### Matching a set transverse speed of sound within crystals with the spinel structure

Target: a transverse speed of sound of 2.042 km/s, give or take 0.060 km/s. Candidates: 10 crystals with the spinel structure. Method: MACE-MPA-0 in MACE, one crystal per run.

Known volumes per atom of the candidates, from earlier calculations:

```
candidate  volume per atom (Å³)
MnGa2O4                   11.33
MgCr2Se4                  22.38
Cd2SnO4                   14.40
MgGa2O4                   10.75
Mg2SnO4                   11.62
TiNi2O4                   10.71
HfZn2O4                   12.06
ZnIn2O4                   13.22
MgCo2O4                   10.00
FeCo2S4                   14.32
```

Earlier results on crystals with the spinel structure link the two properties. Where the volume per atom is larger, the transverse speed of sound is mostly lower, and this guides which candidate to try.

The first run, for FeCo2S4, gives 3.582 km/s.

The result is above the target, so we move to a larger volume per atom. MgCr2Se4 has 22.38 Å³ and gives 2.034 km/s.

That matches the target of 2.042 km/s, so this crystal is the one, found after two runs.